Here the question is at what strain along [001] under uniaxial stress the mean nearest-neighbour distance of GaInTe2 (I4/mcm) comes to 2.837 Å within 0.001 Å, and it is answered by PBEsol calculations run in VASP 6.6.1. At 0, +0.8, +1.6 and +2.4 %, and at no other setting, runs could be performed.

At 0 %, the initial value is 2.828 Å. The value obtained so far is too low. Since stretching a crystal usually moves its atoms apart, the next run uses +1.6 %, which gives 2.846 Å. Next, +0.8 % is chosen as the available setting nearest to +0.80 %, where a straight line through the last two results meets the target. It gives 2.837 Å. The result meets the target of 2.837 Å within the tolerance, which ends the search.

Below, the complete set of runs described in this section is given in the sequence in which they were made.

| strain (%) | mean nearest-neighbour distance (Å) |
|---|---|
| 0 | 2.828 |
| 1.6 | 2.846 |
| 0.8 | 2.837 |